For AlSb (zinc blende), we search for the strain along [001] under uniaxial stress that gives a volume per atom of 30.051 Å³, within 0.020 Å³, using SevenNet-0 as implemented in SevenNet 0.13.0. We compute this quantity only at -3, -1.5, 0, +1.5 and +3 %.

The first run, at 0 %, gives 30.238 Å³. The value so far is too high. Since stretching a crystal usually gives it more volume, the next run uses -3 %, which gives 30.008 Å³. We place the next run at -1.5 %, between -3 % and 0 %, whose results bracket the target, and obtain 30.120 Å³. The neighbouring settings -3 % and -1.5 % bracket the target of 30.051 Å³, yet both results lie outside the tolerance. Setting -3 % comes closest at 30.008 Å³. Linear interpolation between the two places the target near -2.4 %.